Finding a crystal with a target minimum direct gap among crystals of space group Pm

Goal: find, among 8 crystals of space group Pm, one with a minimum direct gap of 2.563 eV (±0.100 eV). Each candidate is calculated in turn with G0W0@PBE in VASP 6.6.1. The crystal structures used here were relaxed with PBEsol first. The table gives the mean atomic mass, known beforehand for all candidates.

| candidate | mean atomic mass (u) |
|---|---|
| Al2In2SeS3 | 57.3 |
| HfTi3O8 | 37.5 |
| In4SeS3 | 79.3 |
| ZrZnAl2N4 | 33.3 |
| Al2B2PN3 | 18.6 |
| RbNaH2O2 | 23.7 |
| CsNaH2O2 | 31.7 |
| KNaH2O2 | 16.0 |

The choice uses a trend from earlier results for crystals of space group Pm: where the mean atomic mass is higher, the minimum direct gap is mostly smaller.

Starting with HfTi3O8: 5.263 eV.

Above the target. A higher mean atomic mass is tried with In4SeS3 (79.3 u), which gives 2.039 eV.

As the value fell short of the target, Al2In2SeS3, whose mean atomic mass is lower at 57.3 u, was calculated next and gave 2.576 eV.

This crystal fits, so the search stops.